### Searching crystals that contain tantalum for a wanted shear modulus

Among 11 crystals that contain tantalum, the aim is one with a shear modulus of 69 GPa, within 4 GPa. Candidates are calculated one after another with PET-OMat-S in UPET.

Previous calculations provide the formation energy for all candidates, as follows:

```
candidate           formation energy (eV/atom)
Ta4Cr3WN8 (P-6m2)                       −0.763
TaSi3Ge2C2 (Pm)                          0.118
TaNb3Co12 (P4/mmm)                      −0.174
Ta3NbC4 (C2/m)                          −0.614
TaC (WC type)                           −0.233
TaMoN2 (P-6)                            −0.811
Ta2CoCu (P4/mmm)                         0.004
TiTaNbC3 (P-3m1)                        −0.713
Zr4Ta2NiGe2 (Amm2)                      −0.406
Ti2Ta2CN (Cmm2)                         −0.876
TaNbN2 (Pmm2)                           −1.174
```

Among crystals that contain tantalum, a higher formation energy has mostly gone with a lower shear modulus in earlier results. That guided the choice here.

First candidate: Ti2Ta2CN, giving 120 GPa. That is too high, so the next candidate has a higher formation energy: Zr4Ta2NiGe2, at −0.406 eV/atom. It gives 68 GPa. That meets the target of 69 GPa, and the search stops after two runs.